The aim here is to find the pressure that gives Si6Sn5 (C2/c) a lattice parameter b of 8.7139 Å, within 0.0200 Å. I ran the calculations with PET-OMat-S in UPET 0.3.1. The available settings are 0, 2, 4, 6 and 8 GPa. No runs are possible between or beyond these values.

My first run was at 0 GPa. It gave 8.8986 Å.
The current value is too high. Pressure usually shortens the lattice parameters, so I chose 2 GPa as the next setting. It gave 8.7627 Å.
Since the last step helped but fell short, I moved on to 6 GPa, which gave 8.5802 Å.
Following a straight line through the last two runs leads to about 3.1 GPa. The nearest available setting, 4 GPa, gave 8.6627 Å.
This search ended without a match. 2 GPa and 4 GPa are next to each other among the available settings, and their results enclose 8.7139 Å, yet both fall outside the tolerance. I record 2 GPa as the closest, with 8.7627 Å. Interpolating linearly between them puts the target at about 3.0 GPa.